Picking one of the crystals of three elements by its longitudinal speed of sound

The target was a longitudinal speed of sound of 5.2 km/s, within 0.1 km/s, and the candidates were 9 crystals of three elements. I calculated them one at a time with PET-OMat-S in UPET.

The mean atomic mass of each candidate was already known and is listed below.

\begin{tabular}{lrr}
\hline
candidate & structure & mean atomic mass (u) \\
\hline
Mn5Ni4Pt3 & Pm & 91.23 \\
VGa3O7 & R3m & 33.83 \\
Zr3NbC4 & Pm-3m & 51.83 \\
CoPd2Pt & P2/m & 116.71 \\
MgAgSn & half-Heusler & 83.63 \\
NbRuB & P-62m & 68.26 \\
Li18Si7Ge & P3m1 & 15.16 \\
InAuSb2 & R3m & 138.83 \\
TaGaSi & P3\_212 & 92.92 \\
\hline
\end{tabular}

Earlier results for crystals of three elements showed that those with a higher mean atomic mass mostly had a lower longitudinal speed of sound, so I used that to guide the choice. First I calculated CoPd2Pt. Its longitudinal speed of sound was 4.4 km/s. The result was below the target, so the next candidate needed a lower mean atomic mass. I chose TaGaSi (92.92 u), which gave 5.2 km/s. That was within the tolerance of the target, so this crystal was the one I was looking for.